## Adjusting strain along [010] under uniaxial stress to reach a target transverse strain in W3MoO12 (Pmm2)

The aim of this series is to determine at which strain along [010] under uniaxial stress the transverse strain of W3MoO12 (Pmm2) reaches 0.94 %, within 0.09 %. Calculations with PBE in VASP are used to answer this. Runs are possible at -2.4, -1.2, +1.2 and +2.4 % and at no other settings.

The initial run was made at −1.2 % and produced 0.47 %. Because a crystal that is stretched in one direction usually shrinks across it, a value that is too low indicates which side of the range to pursue. The run at −2.4 % was chosen on that basis and yields 0.95 %. This value agrees with the target of 0.94 % within the tolerance, and the search ends here.